# Share of Co replaced by Zn and the lattice parameter a of CoSi (CsCl type)

The question here is at which share of Co replaced by Zn the lattice parameter a of CoSi (CsCl type) comes within 0.0020 Å of 2.7990 Å. I answered it with PET-OMat-S calculations in UPET. Only the settings 0, 3.12, 6.25 and 12.5 % are open to calculation here.

The first run, at 0 %, gives 2.7850 Å. At the extreme setting used first, the result was too low. I therefore turned to the remaining side and ran 6.25 %, which gives 2.7997 Å. The result meets the target of 2.7990 Å within the tolerance, so the search ends after two runs.